Which of these 12 crystals that contain iron has a formation energy of −1.536 eV/atom, give or take 0.070 eV/atom? One candidate at a time, PBE calculations in the unnamed code answer that. Earlier calculations give the mean nearest-neighbour distance of every candidate, listed below.

```
candidate    structure  mean nearest-neighbour distance (Å)
Cr3Fe3Sn2        P-6m2                                2.470
Fe7NiN2         P4/mmm                                2.043
MnFe2Co7Pt2       Pmm2                                2.513
FeNi8Pt7          Fmmm                                2.608
FeSi              C2/m                                2.348
Ba2FeMoO6        Fm-3m                                2.157
CrAlFeSb          P2_1                                2.543
FeCo2MoP2        P-62m                                2.247
Lu2Fe3Si5         Ibam                                2.410
FeCoNiPd           R3m                                2.520
FeCuPt2F12         P-1                                1.974
Fe5Pt             Cmmm                                2.510
```

Earlier results for crystals that contain iron show that those with a larger mean nearest-neighbour distance mostly have a higher formation energy, which helps guide the choice. I began with FeSi and got a formation energy of −0.343 eV/atom. To bring the value down, Fe7NiN2 is next, as its mean nearest-neighbour distance is smaller (2.043 Å). The result is −0.043 eV/atom. Against expectation, Fe7NiN2 lands further from the target, which shows that mean nearest-neighbour distance isn't the only factor. To bring the value down, FeCuPt2F12 is next, as its mean nearest-neighbour distance is smaller (1.974 Å). The result is −1.547 eV/atom. It falls within the tolerance, so the crystal has been found.